Adjusting strain along [001] under uniaxial stress to reach a chosen volume per atom in La2LuScO6 (Pm)

Aim of this series: the strain along [001] under uniaxial stress giving La2LuScO6 (Pm) a volume per atom of 14.868 Å³ within 0.006 Å³, found from runs with CHGNet 0.3.0 in the chgnet package. Runs were possible only at -1, -0.5, 0, +0.5 and +1 %.

The first run, at −0.5 %, gave 14.778 Å³. The value so far was too low. Since stretching a crystal usually gives it more volume, the next run used 0 %, on the side this pointed to, and gave 14.806 Å³. From a straight line through the last two points, the target lay at about +1.11 %. At +1 %, the nearest available setting, the result was 14.864 Å³. This result was close enough to the target of 14.868 Å³, within the tolerance, and the search was finished.